Looking through crystals that contain strontium for a crystal of the right volume per atom

The task is to pick, from 12 crystals that contain strontium, a crystal whose volume per atom is 18.606 Å³, within 0.800 Å³. The volume per atom is computed with r2SCAN in VASP, one candidate after another.

The mean atomic mass is already known for every candidate, as listed below.

| candidate | structure | mean atomic mass (u) |
|---|---|---|
| BaSr2PbO | P4/mmm | 107 |
| SrCaZrVO6 | F-43m | 37 |
| SrNb2C2 | P2/m | 59 |
| BaSrSi | half-Heusler | 84 |
| BaSrHfSnO6 | I-4 | 62 |
| SrGaSi | Pmma | 62 |
| SrCu2As2 | P-3m1 | 73 |
| BaSr2O3 | P-3m1 | 60 |
| SrSnS3 | cubic perovskite | 61 |
| BaSrZnP2 | Cmc2_1 | 70 |
| Na5Sr2Bi3 | I4/mmm | 92 |
| SrPbO3 | I4/mcm | 69 |

In crystals that contain strontium, the mean atomic mass and volume per atom have tended to move together in earlier results: a higher mean atomic mass mostly means a larger volume per atom. That guides the search.

First up is SrGaSi, and its volume per atom is 23.740 Å³. Since the result is too high, I moved to a crystal with a lower mean atomic mass, namely SrNb2C2 (59 u), which gives 17.600 Å³. The value is below the target. A crystal with a higher mean atomic mass is needed, so I took SrSnS3 (mean atomic mass of 61 u), and it gives 25.069 Å³. That is too high, so the next candidate should have a lower mean atomic mass: BaSr2O3, with 60 u. It gives 18.536 Å³. So this is the one, and the search ends after four runs.